The question for GeSn2N4 (Pm) is at which pressure its lattice parameter c reaches 8.3011 Å, within 0.0100 Å. We answer it with PET-OMAD-S calculations in UPET. Runs exist for 0, 2, 4 and 6 GPa and for no other settings, so the question has to be answered on this grid.

The search begins at 0 GPa, where the value is 8.4190 Å.
Our current result is too high. We know from physics that pressure usually shortens the lattice parameters. This points to 2 GPa as the next setting, and the calculation gives 8.3468 Å.
The linear estimate from the last two runs is about 3.3 GPa. The nearest available setting is 4 GPa, and there the value is 8.2968 Å.
This result is close enough to the target of 8.3011 Å, and the search stops after three runs.